At what pressure is the density of NaLaSn2O6 (Fm-3m) equal to 6.590 g/cm³, within 0.020 g/cm³? We answer with r2SCAN runs in VASP. The search is restricted to 0, 2.5, 5 and 10 GPa, since no other settings can be run.

At 0 GPa, the first run gives 6.275 g/cm³. The value is too low. We know that pressure raises the density, so 2.5 GPa is the setting to try, and it yields 6.361 g/cm³. Drawing a straight line through the last two points puts the target near 9.2 GPa. We run the nearest setting, 10 GPa, and get 6.599 g/cm³. This matches 6.590 g/cm³ within the tolerance, which ends the search.